# Search among single layers for a specified electron affinity

To find which of 13 single layers has an electron affinity of 4.1 eV within 0.1 eV, calculations with PBE in GPAW 26.7.0 were carried out candidate by candidate. Before the present calculations, all structures had been relaxed using PBEsol. The following table gives the band gap of the candidates, taken from earlier calculations.

```
candidate  band gap (eV)
Bi2Se3               1.2
MnCdBr4              1.6
ZrHfP2ICl            1.1
Ge2IBr3              2.1
HgSbSe3              0.6
SiGe5P6              1.9
HfS3                 1.1
MoO2                 1.0
MgHgCl4              3.0
VCrCl6               0.0
Zr2SeS3              0.6
MoS2                 1.8
GeI2                 2.2
```

Among single layers, a larger band gap has been found in earlier results to go mostly with a smaller electron affinity, and the choice of candidates was guided accordingly. First, Bi2Se3 was calculated, yielding an electron affinity of 4.4 eV. A crystal with a larger band gap was needed after this high value, and MnCdBr4, at 1.6 eV, was calculated, giving 4.3 eV. According to a linear estimate, a band gap of about 2.4 eV is required. The nearest candidate left is GeI2, at 2.2 eV, which gave 3.3 eV. A straight line through the last two results indicates a band gap near 1.7 eV. Among those left, MoS2 (1.8 eV) is nearest and gave 4.1 eV. Since the result corresponds to the target of 4.1 eV, this crystal was taken as the one sought.